Searching crystals of space group P4mm for a given minimum direct gap

The target is a minimum direct gap of 3.191 eV, with a tolerance of 0.070 eV, among 12 crystals of space group P4mm. Each candidate is calculated separately with PBE+D3(BJ) in the unnamed plane-wave code.

Earlier calculations already provide the formation energy of all candidates:

| candidate | formation energy (eV/atom) |
|---|---|
| KBiO2 | -1.2391 |
| MgSnO3 | -1.7840 |
| MgTiO3 | -2.7637 |
| ZrPbBr2O2 | -2.0279 |
| LaBiI2O2 | -2.0630 |
| Zn3Pb5O8 | -1.0758 |
| SrZrBr2O2 | -2.7117 |
| MgZrO3 | -2.8075 |
| LuCuCl2F2 | -2.2469 |
| ZrZnBr2O2 | -1.9126 |
| Mg3Sn5O8 | -1.6788 |
| CdSnO2 | -1.0125 |

In earlier results for crystals of space group P4mm, the formation energy and the minimum direct gap mostly move in opposite directions. A higher formation energy therefore points to a smaller minimum direct gap, and that guides the choice.

The search begins with Mg3Sn5O8, which gives 1.250 eV. To bring the value up, the next candidate has a lower formation energy: MgTiO3 (-2.7637 eV/atom). The result is 3.229 eV. This is close enough to 3.191 eV, and the search ends here after two runs.